### Finding the pressure that gives Si7Ge (Pmm2) a set minimum direct gap

For Si7Ge (Pmm2), the pressure that gives a minimum direct gap of 0.471 eV, within 0.004 eV, is sought with PBEsol calculations in VASP. The search is limited to runs at 0, 1, 2, 3 and 4 GPa.

Run one: 0 GPa, with 0.541 eV. The first run used the extreme setting and gave a value that is too high, so only settings on one side remain. The next is 2 GPa, which gives 0.500 eV. A straight line through the last two runs reaches the target at about 3.4 GPa. The nearest available setting, 3 GPa, gives 0.480 eV. Going further in the same direction, to 4 GPa, gives 0.460 eV. Neither 3 GPa nor 4 GPa gives a result within tolerance of the target, 0.471 eV, although the target lies between their results. The nearer one is 3 GPa (0.480 eV). By a straight line between the two, the target would be reached at about 3.5 GPa.